Screening of crystals that contain aluminium by band gap

Among 8 crystals that contain aluminium, a crystal with a band gap of 0.898 eV is sought, within a tolerance of 0.080 eV. Each candidate is calculated in turn, with r2SCAN in GPAW. The table below lists the formation energy of the candidates, taken from previous calculations.

```
candidate,structure,formation energy (eV/atom)
SrAlSnH,P3m1,-0.547
Al5In2As6P,Cm,-0.568
Al4GaSb5,Imm2,-0.271
Mg3Al2N4,C2/c,-1.124
Al3GaSb2As2,Cmm2,-0.392
Cs2AlAuI6,P4/mmm,-1.118
AlIrMo6,P-4m2,-0.164
AlCuSeS,Cc,-0.868
```

In earlier work on crystals that contain aluminium, crystals with a higher formation energy have mostly shown a smaller band gap. The next candidate is chosen with this in mind.

1. The search began with Mg3Al2N4. Its band gap came out as 3.544 eV.
2. The value lies above the target. The next calculation was for AlIrMo6, which has a higher formation energy (-0.164 eV/atom), and the result was 0.000 eV.
3. Drawing a straight line through the previous two results pointed to a formation energy of about -0.407 eV/atom. Among those left, Al3GaSb2As2 (-0.392 eV/atom) was closest. Its result was 0.793 eV.
4. The value lies below the target. The next calculation was for SrAlSnH, which has a lower formation energy (-0.547 eV/atom), and the result was 0.881 eV.

This identifies the crystal in question, and no further candidates were examined.